Using UPET with PET-OMAD-S+D3(BJ), we vary the strain along [001] under uniaxial stress for KF (rock salt) until its volume per atom comes to 17.77 Å³, within 0.03 Å³. The available runs cover -2, -1, 0, +1 and +2 % and no other settings.

Starting from -2 %, the calculation returns 17.63 Å³. So far the result is too low. It is known that stretching a crystal usually gives it more volume. This points to 0 % as the next setting, which yields 17.88 Å³.

A linear estimate from the last two runs puts the target near -0.9 %. We run at -1 %, the closest available setting, and obtain 17.75 Å³. That meets the target of 17.77 Å³ within the tolerance. The search ends after three runs.